### Selecting from films that contain titanium by density of states near the Fermi level

This search asks which of 9 films that contain titanium reaches a density of states near the Fermi level of 0.488 states/eV per atom, within 0.020 states/eV per atom. The density of states near the Fermi level is computed for a single candidate at each step, with PBEsol in the unnamed code.

The table below lists the mean nearest-neighbour distance for every candidate, taken from earlier calculations.

| candidate | crystal structure | film | mean nearest-neighbour distance (Å) |
|---|---|---|---|
| Zr3Ti3SiGe2(10-10) | P-62m | 18.2 Å | 2.646 |
| TiW(100) | Cmmm | 4.7 Å | 2.606 |
| TiNiGe2(010) | Pmn2_1 | 11.5 Å | 2.454 |
| Ti2CrN3(001) | Immm | 8.8 Å | 2.013 |
| Ti2Si3Ge(100) | C2 | 8.4 Å | 2.534 |
| Ti2GaC(11-20) | P6_3/mmc | 6.1 Å | 2.173 |
| HfTiSi2(100) | Pmn2_1 | 3.7 Å | 2.510 |
| MgTi(110) | CsCl type | 9.4 Å | 2.753 |
| Ti2VCN2(11-20) | P3m1 | 7.4 Å | 1.969 |

In earlier results for films that contain titanium, mean nearest-neighbour distance and density of states near the Fermi level mostly rise together: a larger mean nearest-neighbour distance tends to mean a higher density of states near the Fermi level.

1. First up is Ti2GaC(11-20). Its density of states near the Fermi level is 0.749 states/eV per atom.
2. Since the result is above the target, we pick a crystal with a smaller mean nearest-neighbour distance, namely Ti2VCN2(11-20) (1.969 Å). It gives 0.505 states/eV per atom.

That lies close enough to 0.488 states/eV per atom, so this is the crystal the search was meant to find.